This section searches for the biaxial strain in the (001) plane that brings the minimum direct gap of Si2GeN4 (Imma) to 1.796 eV, to within 0.004 eV, using PBEsol calculations in Quantum ESPRESSO. Calculations can be run only at the settings -1.6, -0.8, 0, +0.8 and +1.6 %, so the answer has to be taken from among these values.

Starting at 0 %, the calculation gives 1.834 eV. With the result too high and only one point so far, a second run at -1.6 % is needed. It yields 1.882 eV. Following a straight line through the last two runs, the target lies near +1.27 %. The next run uses +1.6 %, the nearest setting, and gives 1.797 eV. The target, 1.796 eV, is reached within the tolerance, so the search ends.